### Search for a given maximum zone-centre phonon frequency without LO shift among crystals of space group C2/m

Among 9 crystals of space group C2/m, one with a maximum zone-centre phonon frequency without LO shift of 632 cm⁻¹, within 20 cm⁻¹, was sought. Candidates were calculated one after another with PET-MAD-S 1.6, using UPET 0.3.1. The following table lists the volume per atom of every candidate, as obtained in earlier calculations.

| candidate | volume per atom (Å³) |
|---|---|
| Zr2HfN3 | 11.995 |
| ZrTaN2 | 11.251 |
| TiAl6W | 15.141 |
| Y2Sc3N5 | 12.686 |
| Pb7Se5S2 | 28.749 |
| Ta3NbC4 | 11.146 |
| GeSn5Se6 | 26.624 |
| Ta5VC6 | 10.781 |
| W5Se8 | 19.762 |

Among crystals of space group C2/m, a larger volume per atom had mostly gone with a lower maximum zone-centre phonon frequency without LO shift in earlier results. The choice was guided by this.

The search began with GeSn5Se6, which gave 145 cm⁻¹. Too low. The search moved to a smaller volume per atom and chose Ta5VC6, at 10.781 Å³, which gave 684 cm⁻¹. Taking a linear estimate through the two latest results, the target corresponded to a volume per atom of about 12.309 Å³. Zr2HfN3 came nearest with 11.995 Å³ and gave 512 cm⁻¹. The straight line through the last two points reached the target at a volume per atom near 11.148 Å³. The next candidate was therefore Ta3NbC4, whose volume per atom is 11.146 Å³. It gave 626 cm⁻¹. This was the crystal sought, and the search ended after four runs.